This section determines the strain along [0001] under uniaxial stress at which the volume per atom of Mg2ZnO3 (P-3m1) reaches 9.52 Å³, within 0.01 Å³. The question is answered by calculations with rigid-ion Morse in LAMMPS 22 Jul 2025. Results can be obtained at 0, +1, +2 and +3 %, and at no other settings.

An initial calculation at 0 % yields 9.37 Å³. It is known that stretching a crystal usually gives it more volume. As the value at this stage is too low, the search proceeds to +2 %, which gives 9.47 Å³. A straight line fitted to the last two values meets the target at approximately +3.0 %. The run at +3 %, the setting closest to this estimate, returns 9.52 Å³. This value lies within the tolerance, and the search concludes.